### Which thickness of a film with (010) faces brings the mean nearest-neighbour distance of VCoCu (Imm2) to its target value

We have been determining, by calculation with PBEsol in the unnamed plane-wave code, which thickness of a film with (010) faces gives VCoCu (Imm2) a mean nearest-neighbour distance of 2.4346 Å to within 0.0020 Å. The calculations could only be carried out at 3.5, 7, 10.5 and 14 Å, so the answer has to be read from these settings.

A first run at 14 Å yielded 2.4394 Å. Since the first result was too high and had come from a setting at the edge of the range, every remaining candidate lay on a single side of it. The search moved to 10.5 Å, and this run gave 2.4339 Å. Since this is within the tolerance, the search was complete.